# Finding the biaxial strain in the (100) plane that gives Pd2SiGe (Pmn2_1) a chosen density

Our question is at what biaxial strain in the (100) plane the density of Pd2SiGe (Pmn2_1) reaches 8.173 g/cm³, allowing a tolerance of 0.005 g/cm³. To answer it, we run calculations with PET-OMat-S in UPET. Only -2, -1, 0, +1 and +2 % are available as settings for the runs, and any answer must be chosen from among them.

To get started, we calculate at 0 % and obtain 8.220 g/cm³. Because the current value is too high, we need to push it the other way. Here a basic physical fact helps: stretching a crystal usually lowers its density. Following it, we choose +1 % and obtain 8.193 g/cm³. A straight line through the last two runs reaches the target at about +1.7 %. The nearest setting available is +2 %, and it gives 8.172 g/cm³. The result lies within the tolerance, which means the search is finished. Reaching 8.173 g/cm³ took three runs.